We're looking through 10 crystals that contain cadmium for a band gap of 1.83 eV, with a tolerance of 0.08 eV. The band gap of each candidate is calculated with r2SCAN in VASP 6.6.1 as we go. One thing to keep in mind is that the structures were relaxed beforehand with a different method, PBEsol. Already known for each candidate is its mean atomic mass, shown below.

| candidate | structure | mean atomic mass (u) |
|---|---|---|
| Cd4TeSeS2 | Pm | 90 |
| MgCdGeSnO6 | R3 | 42 |
| CdSe2 | Pa-3 | 90 |
| CdPb2Te3 | P-3m1 | 152 |
| Cd2TeSe | R-3m | 108 |
| Y2Cd3Pb3 | P-6m2 | 142 |
| CdSiTeC | P3m1 | 70 |
| CdSnTeS | P3m1 | 98 |
| CdZnS2 | R3m | 60 |
| Ga2CdSe4 | I-4 | 81 |

So for crystals that contain cadmium, earlier results say the mean atomic mass and the band gap mostly move in opposite directions. A higher mean atomic mass tends to mean a smaller band gap, and we pick on that basis. Our first calculation is for MgCdGeSnO6, which comes to 2.21 eV. That is too high, so a crystal with a higher mean atomic mass comes next: CdZnS2, with a mean atomic mass of 60 u. It gives 1.88 eV. This is the crystal that meets 1.83 eV, and we stop.